### Finding the strain along [010] under uniaxial stress that gives Si2SnO6 (C222) a target volume per atom

I wanted to find the strain along [010] under uniaxial stress at which the volume per atom of Si2SnO6 (C222) reaches 16.49 Å³, within 0.01 Å³, using MACE-MPA-0 calculations in MACE. My runs are restricted to a fixed set of settings, namely -2.4, -1.2, 0, +1.2 and +2.4 %.

Starting point: +1.2 %, result 16.54 Å³.
The value so far is too high. Since stretching a crystal usually gives it more volume, I moved to 0 %, which gave 16.49 Å³.
The result lies within the tolerance of the target, so no further runs are needed.